SiO2 (C2): adjusting biaxial strain in the (001) plane to reach a given strain normal to the plane

Using UPET 0.3.1 at the PET-OMat-S+D3(BJ) level, we searched for the biaxial strain in the (001) plane giving SiO2 (C2) a strain normal to the plane of -1.2 %, within 0.1 %. The settings open to us are limited to -1.5, -0.75, +0.75 and +1.5 %.

At -0.75 % the result is 0.6 %. The value so far is too high. Since a crystal that is stretched in a plane usually gets thinner across it, the next run uses +0.75 %, which gives -0.6 %. A straight line through the last two runs reaches the target at about +1.50 %. The nearest available setting is +1.5 %, which gives -1.2 %. That falls within the tolerance, which ends the search after three runs.